Our target is a band gap of 5.127 eV for Mg2GeO4 (spinel), with a tolerance of 0.020 eV. The quantity to vary is the pressure. Calculations are done with HSE06@PBE in GPAW. The geometries used here come from an earlier relaxation with PBEsol. Only the settings 0, 3, 6 and 9 GPa are available for the calculations.

A first calculation at 9 GPa yields 5.531 eV. The first setting lies at the end of the range. Its value is too high. So the search continues on the one side that is left, with 6 GPa. This gives 5.402 eV.

From the last two points, a straight line predicts the target at roughly -0.4 GPa. We choose 0 GPa, which is closest. The result is 5.136 eV. The tolerance is met. The search took three runs.